In this example we want to find the pressure at which the lattice parameter a of MgZnO2 (P3m1) comes to 3.2187 Å, within 0.0040 Å. We answer this with calculations using r2SCAN in the unnamed code. Only 0, 5, 10 and 15 GPa are available as settings for the runs, and any answer must be chosen from among them.

We begin with a first run at 10 GPa, which gives 3.2086 Å.

Because the current value is too low, we need to push it the other way. Here a basic physical fact helps: pressure usually shortens the lattice parameters. Following it, we choose 5 GPa and obtain 3.2306 Å.

No setting hits the target 3.2187 Å within the tolerance. It lies between the results for 5 GPa and 10 GPa, two neighbouring settings, and 10 GPa is the nearer of them, with 3.2086 Å. A straight line between those two results would meet the target at about 7.7 GPa.